Finding the biaxial strain in the (001) plane that gives TiO2 (C2/m) a set strain normal to the plane

The task was to find the biaxial strain in the (001) plane that brought the strain normal to the plane of TiO2 (C2/m) to −0.56 %, within 0.07 %. Calculations were done with Buckingham in LAMMPS. The available runs covered -1.6, -0.8, +0.8 and +1.6 % and no other settings.

The first run, at −1.6 %, gave 0.91 %. The value was too high. Since a crystal that is stretched in a plane usually gets thinner across it, the next run used +0.8 %, which gave −0.38 %. The last step went the right way but not far enough, so the next run was at +1.6 %. It gave −0.73 %. No setting met the tolerance. The target of −0.56 % lay between the results for +0.8 % and +1.6 %, which are neighbouring settings, but neither was close enough. The closest was +1.6 %, at −0.73 %, and a straight line between the two results reached the target at about +1.21 %.